Here is a search problem. For CuAu2Sn (Heusler), at which pressure does the mean nearest-neighbour distance come to 2.7803 Å within 0.0020 Å? The runs use PBEsol in VASP. Keep in mind that results can be obtained for 0, 2, 4 and 6 GPa only, so those are the settings we can check.

At 0 GPa, the first calculation gives 2.8207 Å. So far the result is too high. Here it helps that pressure usually brings the atoms closer together. Following that, we move to 4 GPa, which gives 2.7917 Å. The last two runs define a straight line that meets the target at around 5.6 GPa. At 6 GPa, the closest setting, we get 2.7789 Å. That is close enough to the target of 2.7803 Å, and we can stop.